Pressure as a handle on the volume per atom of WSnO5 (Pmn2_1)

Let's find, for WSnO5 (Pmn2_1), the pressure at which the volume per atom is 13.8 Å³, allowing 0.1 Å³ either way. The calculations are done with PBEsol in VASP 6.6.1. Here the choice is fixed in advance: a run is possible at 0, 3, 6 and 9 GPa and at no other setting.

We start at 0 GPa and get 14.1 Å³.

Here is the reasoning. The value is too high, and pressure lowers the volume per atom. Following that, we pick 3 GPa and get 13.8 Å³. That is within the tolerance, so we stop.